The maximum lasting d-shell moment of crystals that contain manganese and the search for a target value

Which of 15 crystals that contain manganese has a maximum lasting d-shell moment of 0.9 μB, within 0.1 μB? The maximum lasting d-shell moment is calculated with PBEsol+DMFT in w2dynamics 1.1.5 on the bands of Quantum ESPRESSO 7.5, one candidate at a time. The calculations start from structures already relaxed with PBEsol. The DMFT results are for the paramagnetic state at 600 K. The table lists the maximum instantaneous d-shell moment for each candidate, taken from earlier calculations.

| candidate | max. instantaneous moment of a d shell (μB) |
|---|---|
| MnGa4 (Im-3m) | 1.98 |
| MnFeRhSi (F-43m) | 3.57 |
| Mn2Al3Co (P4/mmm) | 2.73 |
| Mn4SiGe3 (R3) | 2.12 |
| Mn3ZnGe2 (P6/mmm) | 2.52 |
| Mn3Fe6SiGe2 (Immm) | 3.09 |
| MnFe6Ge (P4/mmm) | 2.89 |
| Ti3MnS6 (R-3) | 3.55 |
| Mn3FeNi12 (Im-3m) | 3.56 |
| Mn3Sn (P6_3/mmc) | 2.70 |
| MnAlNiRh (Pmmm) | 3.83 |
| Mn4Co2SiGe (P-4m2) | 3.14 |
| Mn2B (I4/mcm) | 1.97 |
| MnSn (P6/mmm) | 2.81 |
| MnInPd2 (Heusler) | 4.05 |

The choice rests on earlier results for crystals that contain manganese, in which a larger maximum instantaneous d-shell moment mostly comes with a larger maximum lasting d-shell moment.

First up is Mn3Fe6SiGe2, with a result of 2.8 μB.

That lies above the target. Choosing a smaller maximum instantaneous d-shell moment leads to Mn2B, at 1.97 μB, which gives 0.4 μB.

By a straight line through the last two results, the target lies at a maximum instantaneous d-shell moment of roughly 2.20 μB. Next is Mn4SiGe3 (2.12 μB), with a result of 0.9 μB.

It is therefore the crystal that was sought, and no further candidates need checking.